To find at which pressure the lattice parameter c of CoSb6Te2 (P-62m) comes to 3.741 Å, within 0.005 Å, we ran calculations with LDA in VASP. Only the settings 0, 1, 2, 3 and 4 GPa can be used for the calculations.

Starting at 0 GPa, the calculation gives 3.847 Å. The value so far is too high. Since pressure usually shortens the lattice parameters, the next run moves to 2 GPa, which gives 3.788 Å. Drawing a straight line through the last two results gives about 3.6 GPa for the target. The closest setting that can be run is 4 GPa. It gives 3.740 Å. This meets the tolerance, and no further runs are needed.